The task is to find the biaxial strain in the (0001) plane at which ZnSiN2 (R3m) has a band gap of 0.678 eV, to within 0.010 eV. The calculations use PBE+D3(BJ) in Quantum ESPRESSO. Only the following settings are available for runs: -0.8, 0, +0.8 and +1.6 %.

Starting at 0 %, we find 0.746 eV. The first value lies above the target. To learn which way to move, we add a run at +0.8 %, giving 0.676 eV. The value falls within the tolerance, so no further runs are needed. In all, the search took two runs.